# Locating a given substitution energy among point defects in crystals that contain phosphorus

This entry documents a search among 11 point defects in crystals that contain phosphorus for a substitution energy of 1.706 eV (tolerance 0.100 eV), evaluating candidates individually with r2SCAN in GPAW 26.7.0. The table below lists, for each candidate, the change in volume per atom obtained in earlier calculations.

```
candidate,crystal structure,defect,change in volume (%)
BeCdGe2P4,I-4,"Hg-doped, cell of 40 atoms",0.0
Sr3P4,Fdd2,"S-doped, cell of 28 atoms",0.5
In4PN3,P-43m,"Ge-doped, cell of 32 atoms",0.9
Ir2P,antifluorite,"Te-doped, cell of 24 atoms",3.4
B2PN,R3m,"Ge-doped, cell of 52 atoms",2.8
Zn2PBr,P3m1,"As-doped, cell of 36 atoms",0.8
NbP,I4_1md,"Ti-doped, cell of 36 atoms",-0.1
AlIn2AsP2,P3m1,"Si-doped, cell of 24 atoms",-0.4
Na3P,P6_3/mmc,"Ge-doped, cell of 24 atoms",3.0
Al3As2P,I-4m2,"Ge-doped, cell of 30 atoms",0.5
CaCuP,P6_3/mmc,"S-doped, cell of 24 atoms",0.2
```

In earlier results for point defects in crystals that contain phosphorus, the substitution energy was mostly higher when the change in volume per atom was larger. This tendency is used to select among the candidates.

The first candidate is Te-doped Ir2P, with a substitution energy of 2.978 eV.

The value is above the target. Next comes a crystal with a smaller change in volume per atom: Ge-doped B2PN, at 2.8 %. Its result is 5.997 eV.

Against the guiding tendency, the value for Ge-doped B2PN is further from the target. The search continues, taking this into account, since the change in volume per atom is not decisive on its own. To bring the result down, a crystal with a smaller change in volume per atom is chosen, namely Si-doped AlIn2AsP2 at -0.4 %, and it yields 1.662 eV.

The result is close enough to 1.706 eV, so this is the crystal that was looked for. The search took three runs.